# A search over the pressure for the density of LaLuAl2O6 (P4/mmm)

This section determines the pressure for which LaLuAl2O6 (P4/mmm) attains a density of 7.529 g/cm³, to within 0.020 g/cm³, using PET-OMAD-S calculations in UPET. It should be kept in mind that the runs are restricted to the settings 0, 3, 6 and 12 GPa.

At 0 GPa, the first run gives a value of 7.403 g/cm³.

So far the value is too low. Since pressure raises the density, the next setting should lie on the side that corrects this, and 6 GPa was chosen. It gave 7.630 g/cm³.

A straight line through the last two results reaches the target at about 3.3 GPa. The nearest available setting is 3 GPa, which gives 7.523 g/cm³.

This is within the tolerance, and the search ends here after three runs.